Target: a density of 3.25 g/cm³ for Si3N4 (P6_3/m), within 0.01 g/cm³. Variable: biaxial strain in the (10-10) plane. Method: PBEsol in the unnamed plane-wave code. Runs can be made only at -2.4, -1.6, -0.8 and 0 %. Settings in between cannot be run.

A first calculation at -0.8 % yields 3.21 g/cm³. Because stretching a crystal usually lowers its density and the current value is too low, the next setting to try is -1.6 %. This yields 3.25 g/cm³. The result is close enough to the target 3.25 g/cm³. No further run is needed.